Which of the 9 crystals that contain arsenic reaches an effective electron mass of 0.326 mₑ, within 0.010 mₑ? We answer this by calculating candidates one at a time with r2SCAN in VASP 6.6.1. Before these calculations, the structures had already been relaxed with PBE.

Earlier calculations already give the minimum direct gap for every candidate. These values are collected here.

```
candidate,minimum direct gap (eV)
Cu6Hg3As4S12 (R3),0.4
Al6InAs6P (Imm2),1.6
Al3Sb2As (P3m1),0.7
AlGa2AsP2 (P3m1),1.5
BaCaLuAsO6 (F-43m),3.7
Al2In5As3P4 (R3m),0.7
Ga2In3AsP4 (R3m),0.7
AlIn3As4 (P-43m),0.5
Al6Sb2As3P (P3m1),0.8
```

For crystals that contain arsenic, previous results suggest that the minimum direct gap and the effective electron mass tend to rise together: a larger minimum direct gap mostly means a larger effective electron mass. The search makes use of this.

The search begins with Ga2In3AsP4, with an effective electron mass of 0.067 mₑ. The result is below the target, which points to a crystal with a larger minimum direct gap. Next is BaCaLuAsO6 (3.7 eV), giving 0.394 mₑ. The result is above the target, which points to a crystal with a smaller minimum direct gap. Next is Al6InAs6P (1.6 eV), giving 0.372 mₑ. Too high. We therefore moved to a smaller minimum direct gap and took AlGa2AsP2, with 1.5 eV. It yields 0.126 mₑ. The search has ended without a match. Taken together, the results so far and the rule that guided the search place the wanted crystal at minimum direct gap between 1.5 eV and 1.6 eV, but none of the untried candidates falls in that range. The nearest result came from Al6InAs6P, at 0.372 mₑ.